The task is to identify which of 10 crystals of space group P31m has a mean nearest-neighbour distance of 2.18 Å, within 0.03 Å. The mean nearest-neighbour distance is calculated for one candidate at a time with HSE06 in the unnamed code. The table below lists the known mean atomic mass for each candidate.

| candidate | mean atomic mass (u) |
|---|---|
| Ga6As5N | 67.2 |
| Si6Ge5C | 45.3 |
| Al2GaAg3S6 | 53.3 |
| Si6GeC5 | 25.1 |
| LiAl3Ag2Te6 | 89.1 |
| Li2Al3AgTe6 | 80.7 |
| Ta5NbC3 | 114.9 |
| Ti5NbC3 | 40.9 |
| Sc6AsN5 | 34.6 |
| Hf5NbC3 | 113.5 |

Within crystals of space group P31m, earlier results show a larger mean nearest-neighbour distance for most of those with a higher mean atomic mass. This serves as a guide in choosing among the candidates.

The search begins with Si6GeC5. Its mean nearest-neighbour distance is calculated as 1.93 Å. Since the result falls short of the target, the next candidate should have a higher mean atomic mass. This is Si6Ge5C (45.3 u), which gives 2.19 Å. This is the crystal in question, and no further candidates are examined.